Here, 15 crystals of space group P4mm are candidates for a maximum zone-centre phonon frequency without LO shift of 763 cm⁻¹, with a tolerance of 20 cm⁻¹. Their maximum zone-centre phonon frequencies without LO shift are calculated singly with SevenNet-l3i5, run in SevenNet 0.13.0, until one fits. Each candidate's mean atomic mass is known from the outset and appears in the table below.

| candidate | mean atomic mass (u) |
|---|---|
| AlAgPtIr | 131 |
| Ba2CoNiTe4 | 113 |
| SrTi2PbO6 | 49 |
| CaSn2PbO6 | 58 |
| AlGaFePd | 65 |
| Cu8Sb3As | 79 |
| TaWSi3Ge | 87 |
| Ti3SiCN3 | 28 |
| PdPt2Si3 | 97 |
| Mn3CoNiPt | 80 |
| TaNb2PO10 | 40 |
| Ba3ZrTi2Se9 | 87 |
| Fe3CoNiPt | 80 |
| ScHf3Al12 | 57 |
| Mg2ZnGeO4 | 31 |

In crystals of space group P4mm, as earlier calculations show, a higher mean atomic mass mostly coincides with a lower maximum zone-centre phonon frequency without LO shift. The search takes this tendency as its guide.

The first candidate is Cu8Sb3As, whose maximum zone-centre phonon frequency without LO shift comes out as 194 cm⁻¹. With the value below the target, Ti3SiCN3 is chosen for its lower mean atomic mass of 28 u. Its result is 764 cm⁻¹. This is the crystal the search was meant to find, and it took two runs to reach it.